### Target surface energy of Al2AsP (R3m): scan in thickness of a film with (11-20) faces

This section finds the thickness of a film with (11-20) faces giving Al2AsP (R3m) a surface energy of 0.883 J/m², within 0.001 J/m², using PBEsol calculations in VASP 6.6.1. The data set contains runs at 3.9, 7.9, 11.8 and 15.8 Å and at no other settings.

Run 1: 7.9 Å, result 0.871 J/m². Too low. To find the direction, the next run is made at 15.8 Å, giving 0.883 J/m². This value meets the target within the tolerance, and the search is finished after two runs.